This section searches 12 crystals of space group P6_3/mmc for a crystal with a maximum zone-centre phonon frequency without LO shift of 258 cm⁻¹, to within 20 cm⁻¹. Each candidate in turn is calculated in VASP with LDA. Each candidate has a bulk modulus known from earlier calculations. These values appear in the following table.

| candidate | bulk modulus (GPa) |
|---|---|
| Pd | 226.49 |
| Na2MgZn | 23.15 |
| MoSe2 | 54.17 |
| CuScO2 | 161.81 |
| ScN | 182.91 |
| AlCuO2 | 196.52 |
| Na2MgHg | 26.05 |
| MoS2 | 61.87 |
| ScInSe3 | 66.00 |
| InCuO2 | 146.94 |
| SrAgAs | 62.54 |
| Mg3Sn | 47.39 |

Previous results for crystals of space group P6_3/mmc indicate that a higher bulk modulus mostly comes with a higher maximum zone-centre phonon frequency without LO shift. Candidates are chosen with this in mind. A first calculation, for Na2MgHg, yields a maximum zone-centre phonon frequency without LO shift of 211 cm⁻¹. Below the target as it is, this result calls for a crystal with a higher bulk modulus. The choice falls on Mg3Sn, with 47.39 GPa, which gives 258 cm⁻¹. With this result inside the tolerance, the search among the crystals stops here.